## Reaching a set uniaxial stress in SrIn2 (P6_3/mmc) by varying the strain along [1-100] under uniaxial stress

Which strain along [1-100] under uniaxial stress puts the uniaxial stress of SrIn2 (P6_3/mmc) at 1.1 GPa, within 0.1 GPa? Calculations with PBE in VASP settle it. Runs are only available at -2, -1, +1 and +2 %.

At +1 % the result is 0.6 GPa. More stretching needs more tensile stress. With the current value too low, that points to +2 %, and the run there gives 1.1 GPa. That is within the tolerance, so the search stops here.